Among 11 crystals of space group P3m1 that contain phosphorus, a density of 4.528 g/cm³ (tolerance 0.090 g/cm³) is sought. Each candidate is calculated in turn with PET-OMAD-S using UPET.

Each candidate's mean atomic mass is available in advance, as listed here.

```
candidate   mean atomic mass (u)
Ga4AsP3                       56
Ga3P2N                        48
Al2GaP3                       36
Al3As2P                       44
AlGa5PN5                      40
Al2Pt4P3I3                   109
Ga3As2P                       65
In2BSb2P                      86
AlGa4InP6                     51
Ga6As5P                       69
In3As2P                       88
```

The choice follows a trend seen in earlier results for crystals of space group P3m1 that contain phosphorus: where the mean atomic mass is higher, the density is mostly higher.

For Al2GaP3, the first candidate, the density comes out as 2.946 g/cm³.

Since the value is below the target, a candidate with a higher mean atomic mass follows: Ga4AsP3, at 56 u. Result: 4.472 g/cm³.

It matches the target of 4.528 g/cm³. Search complete after two runs.